## A change in volume per atom to order: choosing from point defects in crystals that contain antimony

Using PET-OMAD-S in UPET, I searched 15 point defects in crystals that contain antimony for a change in volume per atom of -3.43 %, within 0.20 %, one calculation at a time. Earlier calculations already give the distance to the site's neighbours of each candidate, and I have collected them in the table below.

```
candidate     crystal structure                                             defect  mean distance to neighbours (Å)
Al4Ga4Sb5As3                 Cm                         Sn-doped, cell of 32 atoms                           2.7495
Ga2SbAs                     R3m                         Ge-doped, cell of 28 atoms                           2.4524
GaInSb2                      Cm                         Hg-doped, cell of 24 atoms                           2.7569
Ag3Sb                      Pmm2  8.33% Zn, −0.5% biaxial strain in the (001) plane                           2.9808
Al2Ga2Sb3As                 R3m                                           8.33% Sn                           2.6006
Ga3Sb2As                   P3m1                                             25% Ge                           2.4936
Ga2SbP                      R3m                                           12.5% Cd                           2.6234
GaInSbP                    P3m1                         Cd-doped, cell of 36 atoms                           2.6663
Ga4SbAs3                    R3m                                             25% Si                           2.4285
Ca3Au3Sb2P                  P-6                                            8.33% S                           2.9409
La2Zn2SbAsO2               P4mm                         In-doped, cell of 32 atoms                           2.9666
Al4Sb3As                  P-43m                         Ge-doped, cell of 32 atoms                           2.4560
Al3SbAs2                   P3m1                          P-doped, cell of 24 atoms                           2.3890
Hf2GaSb3                  P-4m2                         Pb-doped, cell of 24 atoms                           2.9605
Cu3SbS4                   I-42m                                            12.5% N                           1.9598
```

For point defects in crystals that contain antimony, earlier results show a clear tendency: a larger distance to the site's neighbours mostly comes with a larger change in volume per atom. I let this guide the choice. The first candidate is Ag3Sb with 8.33% Zn, and its change in volume per atom comes out as 0.18 %. Since the value is too high, I chose Ga3Sb2As with 25% Ge, with a distance to the site's neighbours of 2.4936 Å, which is smaller. The result is -3.50 %. This is the crystal I was looking for, and the search ends after two runs.